Finding the biaxial strain in the (001) plane that gives TiFePbBiO6 (Imm2) a chosen effective electron mass

The question for TiFePbBiO6 (Imm2) is at which biaxial strain in the (001) plane its effective electron mass reaches 1.507 mₑ, within 0.007 mₑ. We answer it with r2SCAN calculations in VASP. We cannot choose the setting freely, because runs are possible only at 0, +1, +2 and +3 %.

We start at 0 % and obtain 1.526 mₑ. Since the first run, made at the end of the range, gave a value that was too high, every setting that could lower it lies on the same side. We take +2 % next and find 1.467 mₑ. A straight line through the last two runs reaches the target at about +0.6 %. The nearest setting available is +1 %, which gives 1.493 mₑ. No setting meets the tolerance. The target of 1.507 mₑ falls between the results for the neighbouring settings 0 % and +1 %, and there is no setting between these two to try. Of the two, +1 % comes closer, giving 1.493 mₑ. Interpolating linearly, we would expect the target near +0.6 %.